I looked for one of 12 films that contain magnesium with a work function of 2.90 eV within 0.04 eV, calculating the candidates one by one with PBE in VASP.

For each candidate, the mean nearest-neighbour distance is known from earlier work, and I've listed it below.

```
candidate       crystal structure                     film  mean nearest-neighbour distance (Å)
Mg3Zn5Al2(100)                  –   8 Å, Al at the surface                               2.6763
Mg5Au(10-10)                  R32                    6.2 Å                               2.7746
Li3Mg2(001)                  C2/m                    8.9 Å                               2.8698
MgSiP2(10-10)                R-3m                    5.1 Å                               2.4000
Ca2LiMg(110)              Heusler                    8.4 Å                               3.3351
MgZrN2(11-20)                R-3m                    4.8 Å                               2.1690
LaMgHg2(110)              Heusler                    5.3 Å                               3.1673
Mg5Cd(010)                   C2/m                    9.5 Å                               3.0753
MgW(100)                     Cmmm                   10.1 Å                               2.6923
MgCd3(111)                      –  10 Å, Cd at the surface                               3.1433
Mg3Ru2(001)                P4_132                    7.0 Å                               2.6260
MgNi2Sn(110)              Heusler                    8.7 Å                               2.6034
```

I chose candidates with one trend in mind: in earlier results for films that contain magnesium, those with a larger mean nearest-neighbour distance tend to have a smaller work function.

First up was MgZrN2(11-20), at 3.50 eV.

Since the result is above the target, I picked MgNi2Sn(110), whose mean nearest-neighbour distance is larger, at 2.6034 Å. It came out at 4.10 eV.

The result for MgNi2Sn(110) moved away from the target, against the rule of thumb, so the mean nearest-neighbour distance is clearly not all that counts. Since the result is above the target, I picked Ca2LiMg(110), whose mean nearest-neighbour distance is larger, at 3.3351 Å. It came out at 2.91 eV.

So the answer is Ca2LiMg(110), at 2.91 eV, found in three runs.